Here the goal is an elastic constant C33 of 434.3 GPa, to within 10.0 GPa, and the candidates are 12 crystals of space group R3m. Using PET-MAD-S 1.6 in UPET, we calculate them one at a time. We can start from earlier results, which give the following values of mean nearest-neighbour distance for the candidates.

```
candidate  mean nearest-neighbour distance (Å)
ZnCd4Te5                                2.7778
Zn5SeS4                                 2.3451
Al2AsP                                  2.3962
YSc2In2N5                               2.2976
Al7As6P                                 2.4393
MgHgS2                                  2.4851
HfTi3As3C                               2.4601
InBBiAs                                 2.2934
SiGe9                                   2.4414
In4As2PN                                2.4373
Sc2CS                                   2.2142
GaAlN2                                  1.9041
```

Among crystals of space group R3m, a larger mean nearest-neighbour distance has mostly gone together with a lower elastic constant C33 in earlier results. That helps decide which candidate to try.

1. SiGe9 goes first, and its elastic constant C33 comes out at 125.7 GPa.
2. That falls short of the target, which points to a smaller mean nearest-neighbour distance. The choice is GaAlN2, with a mean nearest-neighbour distance of 1.9041 Å, and it comes out at 433.5 GPa.

That settles it: this crystal is the one we were after.